Question: what pressure gives NaNO2 (Imm2) a lattice parameter a of 3.163 Å, within 0.020 Å? The runs below use PBEsol+D3 as implemented in SIESTA. I can run calculations only at the following settings: 0, 2.5, 5 and 10 GPa.

I start at 0 GPa and obtain 3.492 Å. The value so far is too high. Since pressure usually shortens the lattice parameters, I moved to 2.5 GPa, which gives 3.304 Å. Drawing a straight line through the last two results puts the target near 4.4 GPa. At 5 GPa, the nearest setting, I obtain 3.173 Å. This result lies within the tolerance of the target, and I stop after three runs.